The goal is a mean nearest-neighbour distance of 2.35 Å, within 0.02 Å, among 9 crystals that contain ruthenium. We calculate candidates one by one with PET-MAD-S 1.6 in UPET. For each candidate we already know the mean atomic mass, as listed below.

```
candidate,mean atomic mass (u)
Ti2FeRuO6 (R3),34.9
CuRu2P2I2 (F-43m),83.1
RhRu (C2/m),102.0
TiAlRuW (F-43m),89.9
Ti2TaNbRu4 (P4/mmm),96.7
CoRuSi2 (P4mm),54.0
HfRuP (P-62m),103.5
ZrHfTiRuN4 (P2/m),59.3
Zn2PdRu (Pmm2),84.6
```

Earlier results for crystals that contain ruthenium suggest a rule of thumb. If the mean atomic mass is higher, the mean nearest-neighbour distance is mostly larger as well, and this steers the search. We start with CoRuSi2, which gives 2.32 Å. Since the value is too low, we try CuRu2P2I2, which has a higher mean atomic mass (83.1 u). It gives 2.36 Å. This crystal matches the target of 2.35 Å, and the search ends.